**How the share of Hf replaced by Ge must be set to reach the wanted lattice parameter a in Hf3N2O3 (Cmcm)**

Find the share of Hf replaced by Ge that brings the lattice parameter a of Hf3N2O3 (Cmcm) to 3.820 Å within 0.006 Å. Calculations use r2SCAN+rVV10 in the unnamed plane-wave code. The available settings are 0, 33.3, 50, 83.3 and 100 %. Runs cannot be performed anywhere else.

The first run, at 83.3 %, gives 3.749 Å. Since the result falls short of the target and one run gives no direction, we next try 50 % and obtain 3.807 Å.

The last step went the right way but not far enough, so we go on to 33.3 %. It gives 3.821 Å. The result agrees with the target of 3.820 Å within the tolerance, so no further runs are needed.